This section looks for the strain along [100] under uniaxial stress at which the uniaxial stress of Si5Sn3 (Cmm2) is 0.868 GPa, within 0.200 GPa. All runs use PET-OMat-S in UPET. Calculations can be carried out only at the following settings: -2, -1, +1 and +2 %.

At +2 %, the first run gives 1.718 GPa. At this stage the value is too high. Given that more stretching needs more tensile stress, −1 % is the setting to try next, and it gives −0.963 GPa.

Using a straight line through the last two runs, the estimate is about +1.0 %. The nearest setting, +1 %, yields 0.838 GPa. That result lies within the tolerance, so the search stops here after three runs.